The target is a band gap of 2.57 eV for B6PN5 (R32), with a tolerance of 0.01 eV. The setting varied is the pressure. Each run uses HSE06@PBE in GPAW 26.7.0. The atomic positions and cell shapes were taken from a prior rev-vdW-DF2 relaxation. Calculations could be carried out at 0, 1, 2 and 4 GPa and at no other settings.

We begin at 0 GPa. The result is 2.62 eV.

Since the first setting lies at one end of the range, a result that is too high leaves only one side open. The search moves to 2 GPa. This run gives 2.53 eV.

By a linear estimate, the target lies at roughly 1.1 GPa. The run is made at 1 GPa, the nearest available setting. It returns 2.57 eV.

The result is within the tolerance. No further runs are needed.